The task is to find the biaxial strain in the (010) plane at which Sc3Al4GaN8 (Cm) has an in-plane stress of -4.85 GPa, to within 0.50 GPa, using calculations with PBEsol in VASP 6.6.1. Keep in mind that runs are available only at -2, -1, +1 and +2 %, so the answer has to be one of these values.

A first run at +2 % gives a value of 5.75 GPa. Since the value is too high and more stretching needs more tensile stress, there is no need to test settings on the other side. The next run, at -1 %, produces -2.72 GPa. A straight line through the last two runs reaches the target at about -1.8 %. The nearest available setting is -2 %, and it gives -5.16 GPa. The result is within the accepted tolerance, so we can stop.